The task was to find the pressure that brought the band gap of Na2Te (antifluorite) to 4.5 eV, within 0.1 eV. Each run was a GLLB-SC calculation done in GPAW. The structures used here came from an earlier relaxation with PBEsol. We could only run calculations at 0, 1.5, 3, 4.5 and 6 GPa, so we limited the search to these settings.

Our first run was at 6 GPa. It gave 5.1 eV. We had started at one end of the range, and the result there was already too high. Because no setting lay further out on that side, the search could only continue in the other direction. The next run used 4.5 GPa and returned 5.0 eV. The last step went the right way but not far enough. We moved further, to 3 GPa, and got 4.9 eV.

The value moved toward the target but did not reach it. We went further to 1.5 GPa, which gave 4.7 eV. A straight line through the last two runs reached the target at about 0.0 GPa. The nearest setting available was 0 GPa, which gave 4.5 eV. Since this was close enough to the target of 4.5 eV, no further runs were needed.